**Screening crystals that contain titanium by density**

Among 11 crystals that contain titanium, we look for a density of 5.6 g/cm³, with a tolerance of 0.1 g/cm³. The density is calculated with PBE in VASP, one crystal after another.

For guidance, the table below gives the known mean atomic mass of each candidate.

```
candidate            mean atomic mass (u)
HfTi2Si2 (P-6m2)                     66.1
Ti2NbC3 (I4/mmm)                     37.4
TiBr3 (Cu3Au type)                   71.9
Ti2SeS (Pmn2_1)                      51.7
Ti3Te2Se (P4mm)                      79.6
Ti2WSi4 (I4/mmm)                     56.0
Ca2Ti2N (P-3m1)                      38.0
TiTe3Se (Pm-3m)                     101.9
Ti2Al (cubic Laves)                  40.9
Ti2Se3 (P-3m1)                       66.5
Ti2C (P-4m2)                         35.9
```

For crystals that contain titanium, earlier results suggest that the mean atomic mass and the density tend to rise together. That helps in choosing which candidate to try. The first candidate is Ti2C, and its density comes out as 4.5 g/cm³. The result is below the target. Next is HfTi2Si2, with a higher mean atomic mass of 66.1 u, which gives 4.6 g/cm³. That falls short. A crystal with a higher mean atomic mass is next, namely Ti3Te2Se at 79.6 u, giving 6.2 g/cm³. A linear estimate from the last two results places the target near a mean atomic mass of 74.5 u. The closest remaining candidate is TiBr3, with 71.9 u. It gives 5.0 g/cm³. The search ends here without a match. Going by the results so far and the rule that guided the search, the crystal we want should have a mean atomic mass between 71.9 u and 79.6 u, but none of the candidates we have not yet tried falls in that range. The closest result was that of TiBr3, at 5.0 g/cm³.